**Finding the strain along [100] under uniaxial stress that gives K2TaNbO6 (P4/mmm) the wanted maximum zone-centre phonon frequency without LO shift**

This search looks for the strain along [100] under uniaxial stress that gives K2TaNbO6 (P4/mmm) a maximum zone-centre phonon frequency without LO shift of 855 cm⁻¹, within 1 cm⁻¹. All runs use LDA in the unnamed code. Only a fixed set of settings is available for runs, namely 0, +1.5, +3 and +4.5 %.

We start at 0 % and get 849 cm⁻¹.

The first run already used the setting at one end of the range, and the result came out too low. That leaves only the settings on one side, so the next run uses +1.5 %, which gives 855 cm⁻¹.

With that, the result is inside the tolerance and no further runs are needed.